### Screening crystals of two elements by phonon-limited resistivity at 300 K

The goal is a phonon-limited resistivity at 300 K of 25 μΩ cm, within 1 μΩ cm. There are 12 crystals of two elements to choose from, and each is calculated with r2SCAN in the unnamed code only when needed. Before starting, look at the Drude plasma energy of the candidates, which earlier calculations provide:

<table>
<tr><th>candidate</th><th>structure</th><th>Drude plasma energy (eV)</th></tr>
<tr><td>Nb3Pd</td><td>Cmmm</td><td>6.047</td></tr>
<tr><td>Al2Cu</td><td>P2_1/m</td><td>7.674</td></tr>
<tr><td>Zr2C</td><td>CdI2 type</td><td>3.398</td></tr>
<tr><td>PtRu2</td><td>CdI2 type</td><td>8.168</td></tr>
<tr><td>CuPd2</td><td>I4/mmm</td><td>6.317</td></tr>
<tr><td>CaCd</td><td>CsCl type</td><td>6.489</td></tr>
<tr><td>CoSi2</td><td>fluorite</td><td>6.546</td></tr>
<tr><td>AlCu</td><td>WC type</td><td>6.079</td></tr>
<tr><td>GaNi</td><td>CsCl type</td><td>7.402</td></tr>
<tr><td>LaSi2</td><td>I4_1/amd</td><td>4.969</td></tr>
<tr><td>Ag2F</td><td>CdI2 type</td><td>4.772</td></tr>
<tr><td>CuAg2</td><td>I4/mmm</td><td>8.850</td></tr>
</table>

In earlier results for crystals of two elements, crystals with a higher Drude plasma energy mostly show a lower phonon-limited resistivity at 300 K. That is the rule used here to select candidates.

As a first candidate, CuAg2 gives 2 μΩ cm. With the value below the target, Zr2C is chosen for its lower Drude plasma energy of 3.398 eV. It yields 25 μΩ cm. Since the result lies within the tolerance, the search is over and this crystal is the one sought.